# Target maximum zone-centre phonon frequency without LO shift within crystals that contain silicon

Which of these 10 crystals that contain silicon has a maximum zone-centre phonon frequency without LO shift of 300 cm⁻¹, give or take 20 cm⁻¹? We work through them one by one with PET-OMat-S runs in UPET.

Earlier calculations give the mean nearest-neighbour distance for all candidates, collected in this table.

| candidate | structure | mean nearest-neighbour distance (Å) |
|---|---|---|
| ZrSi2GeO8 | P3m1 | 1.67 |
| SiSn2Pb | R3m | 2.72 |
| Al4SiGeS10 | Pmn2_1 | 2.22 |
| CrCo2Si | Heusler | 2.44 |
| Ni3RuSi4 | Pm | 2.32 |
| ZrPdSi2 | Pmn2_1 | 2.59 |
| CoNiRuSi6 | Imm2 | 2.35 |
| CoPtSi2 | Pmn2_1 | 2.34 |
| CoPd2PtSi4 | Pm | 2.37 |
| Si5GeSnC5 | P3 | 1.97 |

Earlier work on crystals that contain silicon suggests a rule of thumb: where the mean nearest-neighbour distance is larger, the maximum zone-centre phonon frequency without LO shift is mostly lower. We follow it here.

Run 1 is ZrSi2GeO8, and the maximum zone-centre phonon frequency without LO shift comes out as 1183 cm⁻¹.

Since the value exceeds the target, the next candidate is ZrPdSi2, whose mean nearest-neighbour distance is larger at 2.59 Å. Its result is 349 cm⁻¹.

From a straight line through the last two results, we'd want a mean nearest-neighbour distance near 2.64 Å. SiSn2Pb comes nearest (2.72 Å) and gives 295 cm⁻¹.

That matches 300 cm⁻¹ within the tolerance, so this is our crystal.